I want the transverse speed of sound of InAs (zinc blende) to come to 2.330 km/s, within 0.020 km/s, and I search for the share of As replaced by P that achieves this with PET-OMAD-S calculations in UPET 0.3.1. For this exercise, runs are possible at 0, 25, 50, 75 and 100 % only.

I start at 0 % and get 2.173 km/s. My first run already used a setting at one end of the range, and its value came out too low. That leaves only settings on one side, so I try 25 % next. It gives 2.232 km/s. By a straight line through the two most recent points, the target lies at about 67 %. At 75 %, the closest setting I can use, I get 2.451 km/s. I fit a straight line to the last two runs and read off about 47 %. The run at 50 %, the nearest available setting, gives 2.329 km/s. That is close enough to 2.330 km/s, and the search ends.

All runs from this section appear in the table below, in the same order as I made them.

| share replaced (%) | transverse speed of sound (km/s) |
|---|---|
| 0 | 2.173 |
| 25 | 2.232 |
| 75 | 2.451 |
| 50 | 2.329 |